The task is to find the pressure at which YAgO2 (P6_3/mmc) has a birefringence of -0.1019, to within 0.0030. I use PBEsol in the unnamed plane-wave code for the runs. The workflow only runs at a fixed set of settings, so I can choose among 0, 4, 8 and 16 GPa and no other values.

I start at 0 GPa, which gives -0.0794.
Because the first run, at the end of the range, gave a value that was too high, I could only move in one direction. I chose 8 GPa and obtained -0.1100.
The target lies between the results at 0 GPa and 8 GPa, so I run at 4 GPa, which lies between them. It gives -0.0956.
Between the neighbouring settings 4 GPa and 8 GPa the result passes -0.1019, but it lands within the tolerance at neither. The nearest result is -0.0956, at 4 GPa. A straight-line estimate places the target at about 5.8 GPa.